The task is to find the strain along [010] under uniaxial stress at which Ta2O5 (Cmmm) has a band gap of 4.42 eV, within 0.01 eV. Calculations with PBE0+D3(BJ) in the unnamed plane-wave code provide the answer. A separate PBE relaxation fixed the crystal structures before this step. For this task, you pick your runs from -2, -1, 0, +1 and +2 % and from nothing else.

The search begins at -1 %, which gives 4.31 eV.

Too low, and with only one point you cannot tell the direction. The next run, at 0 %, gives 4.35 eV.

The last two runs, joined by a straight line, suggest about +1.8 %. The closest available choice is +2 %, and it yields 4.42 eV.

The value is within the tolerance, and the search ends after three runs.